Sought is the biaxial strain in the (001) plane at which SrTi2PbO6 (P4/mmm) has a volume per atom of 12.53 Å³ (within 0.02 Å³). Calculations with PBE in GPAW are used for this. No settings other than -1, -0.5, 0, +0.5 and +1 % are accessible for the runs.

At 0 %, a value of 12.38 Å³ is found in the first run.
Because stretching a crystal usually gives it more volume, a value that is too low indicates on which side the next setting should lie. The setting +0.5 % was taken and yielded 12.46 Å³.
From a straight line through the last two results, the target is expected near +0.94 %. The run is made at +1 % and gives 12.54 Å³.
This result is accepted, as it falls within the tolerance of the target. The search required three runs.

The table below lists every run described above, in the order in which it was performed.

```
strain (%)  volume per atom (Å³)
0                          12.38
0.5                        12.46
1                          12.54
```